## Finding, among crystals of three elements, a crystal that meets a required mean nearest-neighbour distance

Among 12 crystals of three elements, we look for one whose mean nearest-neighbour distance comes to 1.9767 Å within 0.0400 Å, calculating the mean nearest-neighbour distance with PET-OMAD-S in UPET for one candidate after another. Each candidate's mean atomic mass is known beforehand, as the following table shows.

| candidate | structure | mean atomic mass (u) |
|---|---|---|
| Nb2RuN3 | P-62m | 54.82 |
| Al2CdAg5 | Pmm2 | 88.22 |
| GaInO3 | R3c | 46.51 |
| W2CO | P3m1 | 98.92 |
| TaWC2 | P-6 | 97.20 |
| Zr4HfO10 | Immm | 46.89 |
| ZrTa4C5 | R-3m | 87.51 |
| InSbTe2 | R-3m | 122.94 |
| BaSrCd10 | P6/mmm | 112.42 |
| AlSb2As3 | I-4m2 | 82.54 |
| TiMo5N6 | C2/m | 50.97 |
| Cs2PtCl4 | P4/mmm | 86.10 |

Earlier results for crystals of three elements show that those with a higher mean atomic mass mostly have a larger mean nearest-neighbour distance as well, and this guides the choice among the candidates.

A first calculation, for ZrTa4C5, gives 2.2278 Å. To bring the result down, a crystal with a lower mean atomic mass is chosen, namely Cs2PtCl4 at 86.10 u, and it yields 2.6394 Å. With Cs2PtCl4 the result moves away from the target rather than towards it. The mean atomic mass is thus not all that matters, though it still guides the further search. Since the result exceeds the target, we turn to a lower mean atomic mass and take GaInO3, with 46.51 u, which gives 1.9791 Å. That agrees with 1.9767 Å within the tolerance, so this crystal is the one we were looking for.